For SiC (R3m), runs with GFN1-xTB in tblite were used to locate the shear strain between [0001] and [1-100] that gives a minimum direct gap of 2.75 eV ± 0.01 eV. Before the present calculations, each structure was relaxed with LDA. Calculations are available only at the following settings: 0, +1.2, +2.4 and +3.6 %.

At 0 %, the initial calculation yields 2.83 eV. The search began at the end of the range of settings. That result exceeded the target, which leaves settings in only one direction. Accordingly, +1.2 % followed, with a result of 2.81 eV. The last step moved in the right direction but not far enough. The next run, at +3.6 %, gives 2.75 eV. This value lies within the tolerance of the target, and the search stops after three runs.